Sought is the thickness of a film with (100) faces at which Zr4TiC5 (C2/m) has a mean nearest-neighbour distance of 2.229 Å (within 0.005 Å). Calculations with PBE in Quantum ESPRESSO are used for this. Only the settings 4.7, 9.5, 14.2 and 19 Å can be used for the runs.

A first run at 4.7 Å gives 2.132 Å.
Too low a value was returned by the first run, made at an extreme setting. This left settings on a single side, of which 9.5 Å was taken next. It gave 2.171 Å.
The search is continued in the same direction, to 19 Å. This gives 2.227 Å.
Since the tolerance is satisfied, the search stops at this point, after three runs.